At which share of Sn replaced by In does the density of states near the Fermi level of SiGe3Sn2 (P3m1) come to 0.12 states/eV per atom, within 0.01 states/eV per atom? This was determined from r2SCAN calculations in the unnamed plane-wave code. Runs can only be performed at the following settings: 0, 5.56, 12.5 and 25 %.

Starting at 5.56 %, the result is 0.08 states/eV per atom. Because the value lies below the target and the direction is unknown after one run, a run at 0 % followed. It gives 0.05 states/eV per atom. A linear estimate from the last two runs puts the target at about 13.0 %. The closest setting available, 12.5 %, was used and gives 0.12 states/eV per atom. With this, the tolerance is satisfied and the search was stopped.